Searching crystals of space group C2/m for a given bulk modulus

Which of 12 crystals of space group C2/m has a bulk modulus of 251.15 GPa, within 10.00 GPa? I worked through them one at a time with PBE calculations in the unnamed code.

The table below lists the volume per atom of every candidate, as known from earlier calculations.

| candidate | volume per atom (Å³) |
|---|---|
| Hf2V2WMo | 17.25 |
| ZrHfN2 | 11.95 |
| K2MgSnF6 | 16.24 |
| Ba4NbSbS8 | 28.13 |
| Ta4NbC5 | 11.22 |
| Sc4In3N7 | 12.16 |
| Cu3Au5Sn8 | 22.09 |
| K2SiPbTe4 | 34.29 |
| TiNbMo2 | 16.40 |
| Na5Li2AgO4 | 14.81 |
| NaLi2Bi3S6 | 22.72 |
| HfTa2Mo2C5 | 11.15 |

In earlier results for crystals of space group C2/m, the ones with a larger volume per atom mostly had a lower bulk modulus, which is what I used here.

For K2SiPbTe4, my first candidate, the bulk modulus is 25.04 GPa.

That is too low. The next candidate has a smaller volume per atom. It is Hf2V2WMo, at 17.25 Å³, and it gives 180.30 GPa.

The value is too low, so Sc4In3N7 is tried next for its smaller volume per atom of 12.16 Å³. It gives 180.06 GPa.

That result for Sc4In3N7 goes against the trend, so the volume per atom alone doesn't decide it. I continued from this point. To bring the value up, HfTa2Mo2C5 is chosen for its smaller volume per atom (11.15 Å³). Result: 297.23 GPa.

This is too high, so a crystal with a larger volume per atom is next: ZrHfN2, with 11.95 Å³. It gives 255.78 GPa.

That matches 251.15 GPa, so this is the crystal I was after, found in five runs.